The question for Si2N2O (Cmc2_1) is at which strain along [010] under uniaxial stress its minimum direct gap reaches 4.91 eV, within 0.01 eV. We answer it with PBE+D3(BJ) calculations in GPAW. The crystal structures used here had been relaxed beforehand with PBE. Runs exist for -2.4, -1.2, 0, +1.2 and +2.4 % and for no other settings, so the question has to be answered on this grid.

We start at 0 % and obtain 4.95 eV. This value lies above the target. One run alone does not tell us in which direction to go, so we try −2.4 % next and obtain 4.99 eV. From a straight line through the two latest points, the target should lie near +2.4 %. The closest setting available, +2.4 %, yields 4.88 eV. Drawing a straight line through the last two results, we expect the target near +1.1 %. We run the closest available setting, +1.2 %, and obtain 4.91 eV. Since this lies within the tolerance, no further runs are needed. In total the search took four runs.

All of the runs discussed so far are collected in the following table in the order they were carried out.

| strain (%) | minimum direct gap (eV) |
|---|---|
| 0 | 4.95 |
| −2.4 | 4.99 |
| 2.4 | 4.88 |
| 1.2 | 4.91 |